We sought the pressure at which HfS2 (CdI2 type) had a minimum direct gap of 1.87 eV, within 0.03 eV, and answered the question with PBE+D3(BJ) in the unnamed code. No settings other than -1, 0, 0.7, 1.5, 3, 5 and 7.5 GPa could be used for the runs.

A first run was made at 0 GPa. It gave 1.81 eV.

The value was too low. Since one run alone did not indicate the direction, a second one followed at -1 GPa, giving 1.89 eV.

It fell within the tolerance, so the search stopped at this point.